Lattice parameter a of LiAlO2 (P4_12_12) as a function of share of Li replaced by Na

The aim is to find the share of Li replaced by Na at which LiAlO2 (P4_12_12) has a lattice parameter a of 5.310 Å within 0.008 Å, using PBEsol calculations in VASP. Runs are available only at 0, 25, 50, 75 and 100 %.

Run 1 at 100 %: 5.342 Å. The first result, obtained at the outermost setting, exceeds the target. All remaining settings therefore lie in one direction, and the next run, with 50 %, gives 5.277 Å. A linear estimate from the last two runs puts the target near 75 %. The closest setting available is 75 %, and it yields 5.306 Å. The result matches the target of 5.310 Å within the tolerance, so the search stops after three runs.

The following table gives every run in the sequence in which it was carried out.

| share replaced (%) | a (Å) |
|---|---|
| 100 | 5.342 |
| 50 | 5.277 |
| 75 | 5.306 |